**The minimum direct gap of crystals of space group Fm-3m and a search for a set value**

The task is to find, among 13 crystals of space group Fm-3m, a crystal whose minimum direct gap is 2.5 eV within 0.2 eV. Each candidate is calculated in turn with AM05, using Quantum ESPRESSO. Before these calculations, all structures were relaxed with a different method, r2SCAN.

For all candidates, the mean atomic mass is known in advance:

| candidate | mean atomic mass (u) |
|---|---|
| Na3ScF6 | 22.8 |
| Na3InF6 | 29.8 |
| Na3TlF6 | 38.7 |
| La2ScInO6 | 53.4 |
| Cs3Bi | 151.9 |
| Na3YF6 | 27.2 |
| ZrHfPb2O6 | 78.0 |
| Ca2ZrHfO6 | 44.6 |
| BaSrHf2O6 | 67.8 |
| Mg2ZrHfO6 | 41.4 |
| La2ScGaO6 | 48.8 |
| KYSn2O6 | 46.1 |
| Na3GaF6 | 25.3 |

Among crystals of space group Fm-3m, a higher mean atomic mass mostly goes with a smaller minimum direct gap, as earlier results show. The search uses this to pick candidates. We start with Na3TlF6 and obtain 3.5 eV. This is too high, so the next candidate has a higher mean atomic mass: La2ScGaO6, at 48.8 u. It gives 3.1 eV. From a straight line through the two latest results, the target lies at a mean atomic mass of roughly 63.9 u. We take BaSrHf2O6, with 67.8 u, and obtain 3.7 eV. The result for BaSrHf2O6 moved away from the target, against the rule of thumb. So the mean atomic mass is not all that counts, and the search goes on. Since the value is too high, the next choice is ZrHfPb2O6, whose mean atomic mass is higher at 78.0 u. The result is 2.4 eV. This is the crystal sought. It was found after four runs.